At which biaxial strain in the (0001) plane does the band gap of AlBN2 (P3m1) come to 2.987 eV, within 0.040 eV? PBEsol calculations in FLEUR were used to find out. All calculations used structures previously relaxed at the PBE level. No runs could be made outside the settings -4.5, -3, -1.5 and 0 %.

The search started at -3 %, which gave 3.333 eV. Too high. A further run at -1.5 % was made to establish the direction and returned 3.629 eV.

A straight line through the last two runs reached the target at about -4.8 %. The nearest available setting was -4.5 %, which gave 2.986 eV. This satisfied the target value, 2.987 eV, within the tolerance. The search was stopped after three runs.